This search sought the share of Se replaced by S giving ThSeO (P4/nmm) a volume per atom of 18.6 Å³, within 0.1 Å³. All runs used PBEsol with VASP 6.6.1. Runs were possible only at 0, 25, 50, 75 and 100 %.

Run 1 was made at 100 % and gave 17.3 Å³.
An initial value below the target, obtained at the limit of the range, left settings on only one side to try. Next was 75 %: 17.7 Å³.
From a straight line through the last two points, the target lay at about 19 %. A run at the nearest available setting, 25 %, returned 18.3 Å³.
The direction was right, the step too small. The next run, at 0 %, gave 18.6 Å³.
As this lay within the tolerance, the search stopped here, having used four runs.

The runs were carried out in the following order.

```
share replaced (%)  volume per atom (Å³)
100                                 17.3
75                                  17.7
25                                  18.3
0                                   18.6
```